In this example we search among 9 crystals of space group I4/mmm. The goal is a density of states near the Fermi level of 0.42 states/eV per atom, within 0.06 states/eV per atom. We run LDA+SOC calculations in FLEUR MaX-R8.1, one candidate after another. The crystal structures were relaxed before these calculations. This was done with another method, r2SCAN.

Each candidate has a known mean atomic mass. The following table lists them.

```
candidate  mean atomic mass (u)
Ta3W2                    182.11
SrPd2As2                  90.06
Ti2Ta3                   127.72
WSi2                      80.00
Ta3Nb2                   145.73
Ta3Mo2                   146.95
TaSi2                     79.04
MoSi2                     50.71
SrCu2As2                  72.91
```

Earlier work on crystals of space group I4/mmm gives us a hint. If the mean atomic mass is higher, the density of states near the Fermi level is mostly higher as well. We follow this hint when choosing.

First we calculate Ta3Nb2. The result is 1.51 states/eV per atom. This result is too high. So we pick a crystal with a lower mean atomic mass. We choose SrCu2As2, whose mean atomic mass is 72.91 u. It gives 0.39 states/eV per atom. Here we have found the crystal we were looking for. No more candidates need checking.